We look for the biaxial strain in the (001) plane that brings the minimum direct gap of GaP (zinc blende) to 3.442 eV, allowing a deviation of 0.030 eV. Each run uses PBE0@PBE in GPAW. Before these calculations, the structures had been relaxed with PBEsol. Runs are possible at -0.75, 0, +0.75 and +1.5 % and at no other setting.

The search begins with a run at 0 %, which gives 3.497 eV. Since the result is too high and one point alone does not give a direction, a second run follows at +1.5 %. The result is 3.228 eV. The target is bracketed by the runs at 0 % and +1.5 %. We therefore calculate at +0.75 %, between these settings, and get 3.361 eV. The closest result is the one for 0 %, at 3.497 eV, but it is still outside the tolerance. The target of 3.442 eV lies between the results for the neighbouring settings 0 % and +0.75 %, and a straight line between those two results reaches it at about +0.30 %.